At what biaxial strain in the (0001) plane does the minimum direct gap of In2SeS (P-6m2) come to 1.81 eV, within 0.03 eV? This is answered by calculations with B3LYP, carried out in PySCF 2.15.1. The crystal structures had been relaxed with r2SCAN+D3(BJ) before these calculations were made. The settings covered by the runs are -1, 0, +1 and +2 %. No other settings can be checked with this data.

Starting at 0 %, the calculation gives 1.60 eV. Since the value is too low and the direction is not yet known, a second run is made at +1 %. The result is 1.41 eV. A straight line through the last two runs reaches the target at about −1.1 %. The nearest available setting is −1 %, which gives 1.80 eV. That lies close enough to the target of 1.81 eV, so no further runs are needed.